Using VASP 6.6.1 with PBEsol, runs for AlH3 (R-3c) at different values of pressure are made until the density comes within 0.010 g/cm³ of 1.754 g/cm³. We can run at 0, 1.5, 3, 4.5 and 6 GPa, with nothing in between.

Run 1, at 0 GPa, comes out at 1.562 g/cm³.
Result too low at this point. It is known that pressure raises the density. Following that, 3 GPa was tried and gave 1.672 g/cm³.
Right direction, too short a step. Moving on to 4.5 GPa gives 1.718 g/cm³.
The target should fall at about 5.7 GPa, going by a straight line through the last two runs. 6 GPa is the nearest available choice and gives 1.760 g/cm³.
Close enough to 1.754 g/cm³. Done after four runs.